Which of 12 crystals that contain selenium has a minimum direct gap of 1.0 eV, within 0.1 eV, is determined with LDA in GPAW 26.7.0, the minimum direct gap being calculated for one candidate at a time. For every candidate, the mean atomic mass is already available, as listed below.

| candidate | mean atomic mass (u) |
|---|---|
| GaBiSeO6 (P312) | 50.41 |
| Zn6TeSe5 (R3) | 76.23 |
| BPSe4 (I-4) | 59.61 |
| Cd3Te2Se (P3m1) | 111.90 |
| MgHgSe2 (R3m) | 95.71 |
| Cd3PbSe4 (Cm) | 107.54 |
| Be2SeS (P-4m2) | 32.26 |
| K2Se3 (Cmc2_1) | 63.02 |
| Na2Bi2Se3S (Imm2) | 91.61 |
| MgZnSeS (P3m1) | 50.18 |
| SrCu2Se2 (I4/mmm) | 74.53 |
| ZnSe (wurtzite) | 72.18 |

Among crystals that contain selenium, a smaller minimum direct gap is mostly seen where the mean atomic mass is higher, according to earlier results. This guides the selection.

The search starts with BPSe4, giving 1.4 eV. The value lies above the target. The next candidate, SrCu2Se2, has a higher mean atomic mass (74.53 u) and yields 0.8 eV. From a linear estimate through the last two results, the target corresponds to a mean atomic mass of about 69.56 u. The closest remaining candidate is ZnSe, with 72.18 u, which yields 1.3 eV. The search was stopped after three runs. A mean atomic mass between 72.18 u and 74.53 u is indicated for the wanted crystal, but none of the remaining candidates lies in that interval. The nearest value, 0.8 eV, was found for SrCu2Se2.